# Picking one of the crystals of three elements by its minimum direct gap

The task is to find a crystal with a minimum direct gap of 1.590 eV among 12 crystals of three elements. A result within 0.100 eV counts. We run PBEsol in VASP, one candidate at a time.

The mean atomic mass needs no new calculation. Here are the known values for all candidates.

| candidate | structure | mean atomic mass (u) |
|---|---|---|
| HfSnO4 | P2_12_12 | 60.2 |
| Li2ICl | P3m1 | 44.1 |
| MgZnO2 | C2 | 30.4 |
| Pb5Te3Se2 | C2/m | 157.7 |
| AlAuS2 | I-42d | 72.0 |
| Ba2TeS | R-3m | 108.6 |
| Al2AsP | I-42d | 40.0 |
| Ga2B3N5 | Cm | 24.2 |
| K2HF | P4/mmm | 24.6 |
| Rb3As5O9 | P31m | 45.6 |
| GaIn2P3 | Imm2 | 65.4 |
| RbPF6 | R-3 | 28.8 |

Among crystals of three elements, a higher mean atomic mass mostly goes with a smaller minimum direct gap. This guides our choice.

The first candidate is Ga2B3N5. Its minimum direct gap comes out at 3.613 eV.

Since the value exceeds the target, the next candidate should have a higher mean atomic mass. This is GaIn2P3, at 65.4 u, which yields 0.808 eV.

Fit a straight line to the last two points. The target falls at a mean atomic mass of roughly 53.9 u. We pick HfSnO4 (60.2 u), the nearest one left. We get 3.050 eV.

So far, nothing fits. Our rule, applied to the results, narrows the mean atomic mass to the range from 60.2 u to 65.4 u. We have no untried crystal in that range. The best we found was GaIn2P3, at 0.808 eV.